Using r2SCAN in the unnamed plane-wave code, I searched for the biaxial strain in the (010) plane at which the calculated in-plane stress of Na2Cu4S3 (C2/m) equals 1.3 GPa to within 0.2 GPa. Calculations can be carried out only at the following settings: -2.4, -1.2, +1.2 and +2.4 %.

I started the search at +2.4 %, which gave 2.3 GPa. It is known that more stretching needs more tensile stress. As my value so far was too high, I moved to −1.2 %, where the calculation gave −1.2 GPa.

The last two runs, joined by a straight line, point to about +1.4 %. At +1.2 %, the closest available setting, I obtained 1.2 GPa. This is close enough to 1.3 GPa to fall within the tolerance, so no further runs were needed.

Below, each of the runs described above appears in the order in which I performed it.

```
strain (%)  in-plane stress (GPa)
2.4                           2.3
−1.2                         −1.2
1.2                           1.2
```